# Selecting from crystals of space group Fmm2 by longitudinal speed of sound

This record asks which of 11 crystals of space group Fmm2 has a longitudinal speed of sound of 4.06 km/s, to within 0.10 km/s. The longitudinal speed of sound is calculated for one candidate at a time with r2SCAN in the unnamed plane-wave code. The mean atomic mass of each candidate is already known and is listed below.

| candidate | mean atomic mass (u) |
|---|---|
| Si9Ge2Sn | 43.06 |
| Si9GeSn2 | 46.90 |
| ZnCu2SnSe2S2 | 66.66 |
| Si3Ge | 39.22 |
| AlGaIn2As2P2 | 67.27 |
| Ga2Ag2TeSe3 | 89.96 |
| Al2Ga2As3P | 56.14 |
| Sc2Ag2TeSe3 | 83.77 |
| ZnCu2PbSe2S2 | 77.72 |
| GaIn3Sb2As2 | 100.94 |
| In2Ag2TeSe3 | 101.24 |

Among crystals of space group Fmm2, a higher mean atomic mass has mostly gone with a lower longitudinal speed of sound in earlier results. The search used this as a guide.

Starting with Sc2Ag2TeSe3, the calculated longitudinal speed of sound is 3.52 km/s.

The value is below the target, so AlGaIn2As2P2 is chosen for its lower mean atomic mass of 67.27 u. Its result is 5.17 km/s.

Draw a straight line through the last two results. It reaches the target near a mean atomic mass of 78.37 u. The closest remaining candidate is ZnCu2PbSe2S2 (77.72 u), and it gives 4.03 km/s.

ZnCu2PbSe2S2 meets the target with 4.03 km/s, after three runs.